**Which of the crystals of space group Cmmm that contain nickel has the wanted bulk modulus**

Among 10 crystals of space group Cmmm that contain nickel, a crystal with a bulk modulus of 178.52 GPa, within 3.00 GPa, is sought. Each bulk modulus comes from a PBEsol calculation in the unnamed code, done one candidate after another. The table below lists the formation energy of each candidate, taken from earlier calculations.

| candidate | formation energy (eV/atom) |
|---|---|
| ThYNi4B4C2 | −0.540 |
| In3CoNi2 | −0.123 |
| Ti6Co2NiW3 | −0.210 |
| Al4Ni3Ag | −0.508 |
| Al4Ni3Pt | −0.741 |
| Y2AlGaNi8 | −0.514 |
| Al3FeNi4 | −0.488 |
| Ti6CoNi2W3 | −0.214 |
| In3Ni2Au | −0.208 |
| In3Ni2Ag | −0.128 |

Earlier results for crystals of space group Cmmm that contain nickel show that those with a higher formation energy mostly have a lower bulk modulus, and this guides the choice. In3CoNi2 is the first candidate. Its bulk modulus is 122.83 GPa. Since the result is too low, Al3FeNi4 is chosen for its lower formation energy (−0.488 eV/atom). It gives 177.67 GPa. This is within the tolerance of the target, so this crystal is the one sought.